### Finding a target formation energy among crystals that contain gallium

revTPSS calculations in VASP are used to find, among 9 crystals that contain gallium, one with a formation energy of -0.11 eV/atom. A result within 0.02 eV/atom counts as a match. Candidates are calculated one by one.

Below is the volume per atom for every candidate. These values were calculated earlier.

| candidate | volume per atom (Å³) |
|---|---|
| Al2Ga2InAs5 (Cm) | 23.914 |
| Ga2SbP (P3m1) | 24.354 |
| Ga2SbN (P3m1) | 17.887 |
| AlGaCo2 (P4/mmm) | 11.307 |
| GaMo2C (P6_3/mmc) | 13.061 |
| Ca3Ga (Fm-3m) | 30.038 |
| Ga4Pt (I4/mmm) | 17.821 |
| GaN (wurtzite) | 11.507 |
| AlGaInAs3 (P3m1) | 24.731 |

Earlier results for crystals that contain gallium show that a larger volume per atom mostly goes with a higher formation energy. This guides the choice of candidates.

The search starts with Ga4Pt. The result is -0.28 eV/atom. Below the target. The search turns to AlGaInAs3, whose volume per atom is 24.731 Å³, a larger value. Its result is -0.28 eV/atom. The value falls short. Moving to a larger volume per atom, the next candidate is Ca3Ga (30.038 Å³). It gives -0.10 eV/atom. The crystal meets the target. No further candidates are needed.